### Selection among crystals that contain oxygen by density

We search 13 crystals that contain oxygen for a density of 4.00 g/cm³, allowing a tolerance of 0.20 g/cm³. Each candidate is treated individually with the unnamed plane-wave code at the PBEsol level. The candidates and their known mean atomic mass are listed as follows.

```
candidate         structure  mean atomic mass (u)
ZnO                wurtzite                  40.7
TiO2                anatase                  26.6
MgO                    P4mm                  20.2
NaNbO3     cubic perovskite                  32.8
RhAgO2                 R-3m                  60.7
BAsO4                   I-4                  25.0
MgRuO3     cubic perovskite                  34.7
SiO2                   Imma                  20.0
CdO                wurtzite                  64.2
FeAgO2                 R-3m                  48.9
IrO               CsCl type                 104.1
BaZrO3               I4/mcm                  55.3
VO2                  rutile                  27.6
```

As earlier results for crystals that contain oxygen show, candidates whose mean atomic mass is higher usually have a density that is higher as well. The search is steered by this trend. The search starts with BAsO4, which gives 3.59 g/cm³. This result is too low, so a crystal with a higher mean atomic mass is chosen next: VO2, with a mean atomic mass of 27.6 u. It gives 4.77 g/cm³. The result being too high, the search proceeds to TiO2, whose mean atomic mass of 26.6 u is lower. It returns 3.91 g/cm³. This crystal is therefore the one sought, and the search ends after three runs.